## Finding the share of As replaced by Sb that gives BAs (zinc blende) a prescribed band gap

For BAs (zinc blende), the band gap depends on the share of As replaced by Sb. The aim is to find the setting that gives 0.62 eV within a tolerance of 0.02 eV, and PBEsol calculations in CP2K 2026.2 are used for this. It is assumed that runs are possible at 0, 25, 50, 75 and 100 % and at no other settings.

First, the calculation is carried out at 25 %. The result is 0.89 eV.

A value above the target is obtained, and a second point is needed to see the trend. At 75 %, the result is 0.70 eV.

From a linear estimate based on the last two results, the target should be reached near 96 %. The run is therefore made at 100 %, the closest setting available, and 0.63 eV is obtained.

The target of 0.62 eV is thus met within the tolerance, and the search is complete after three runs.